Using VASP with PBEsol, we look for the biaxial strain in the (111) plane at which the mean nearest-neighbour distance of Ga4PN3 (P-43m) comes to 2.0360 Å, to within 0.0010 Å. Runs are possible only at -2, -1, 0, +1 and +2 %.

At 0 %, the first run gives 2.0315 Å. It is known that stretching a crystal usually moves its atoms apart. With the current value too low, that points to +1 %, and the run there gives 2.0354 Å. This falls within the tolerance, so the search for 2.0360 Å ends with two runs.